The target is a band gap of 4.6 eV, within 0.2 eV. The candidates are 11 crystals that contain gallium. One candidate at a time is calculated with r2SCAN+D4 in the unnamed code. Earlier calculations give the volume per atom of each candidate. The table lists these values.

| candidate | structure | volume per atom (Å³) |
|---|---|---|
| GaAlN2 | P3m1 | 10.81 |
| GaIn2N3 | P3m1 | 14.06 |
| ZnGaCuS3 | Cm | 18.72 |
| Al2Ga3SbAs4 | R3m | 23.72 |
| AlGa3As2P2 | Cm | 21.28 |
| Li3Al2GaO6 | C2/m | 8.19 |
| LaGaO3 | R-3c | 11.70 |
| GaS | Pnnm | 22.11 |
| Al2GaBiAs2 | P3m1 | 25.46 |
| Zn2GaAgS4 | I-42m | 20.25 |
| Ga2TeS2 | I4_1md | 25.44 |

Earlier results for crystals that contain gallium show a trend. Those with a larger volume per atom mostly have a smaller band gap. This guides the choice of candidate.

For Ga2TeS2, the first candidate, the band gap is 2.5 eV.

The target is higher. Hence Zn2GaAgS4 is tried, whose volume per atom is smaller at 20.25 Å³. Its value is 2.1 eV.

The calculation for Zn2GaAgS4 did not bring the target closer. Clearly the volume per atom does not decide alone. The search continues. A result that is too low calls for a smaller volume per atom. The candidate LaGaO3 has 11.70 Å³. It yields 4.5 eV.

The result for LaGaO3 is 4.5 eV. This satisfies the target. In total, three runs were needed.